Which of the films with (010) faces that contain tellurium has the wanted density of states near the Fermi level

The question is which of 9 films with (010) faces that contain tellurium has a density of states near the Fermi level of 0.76 states/eV per atom, within 0.02 states/eV per atom. I calculated the density of states near the Fermi level with PBEsol in GPAW, one candidate at a time.

The table below lists the mean nearest-neighbour distance of each candidate, as known from earlier calculations.

| candidate | crystal structure | film | mean nearest-neighbour distance (Å) |
|---|---|---|---|
| Fe3Te4Se2(010) | – | 9 Å, Se at the surface | 2.4328 |
| Al2GaInTe3Se(010) | Immm | 8.8 Å | 2.8165 |
| AgIrTe4(010) | P2_1/c | 9.9 Å | 2.6366 |
| VNiTe4(010) | P2_1/m | 5.4 Å | 2.4691 |
| Ta2GeTe(010) | Imm2 | 3.6 Å | 2.6014 |
| CrCdTe2(010) | R3m | 6.7 Å | 2.6610 |
| Pt2Te3Se(010) | Cm | 6.0 Å | 2.5562 |
| FeTe2(010) | Pnnm | 12.3 Å | 2.4978 |
| Fe3Te4S2(010) | – | 9 Å, S at the surface | 2.3544 |

The earlier results for films with (010) faces that contain tellurium point to a trend: a larger mean nearest-neighbour distance mostly goes along with a lower density of states near the Fermi level. That's what guides the choice here.

1. The first calculation is for CrCdTe2(010). It gives 0.39 states/eV per atom.
2. Since the result is below the target, I picked a crystal with a smaller mean nearest-neighbour distance, Fe3Te4Se2(010) with 2.4328 Å, and got 0.78 states/eV per atom.

This one meets the target of 0.76 states/eV per atom, so the search ends here after two runs.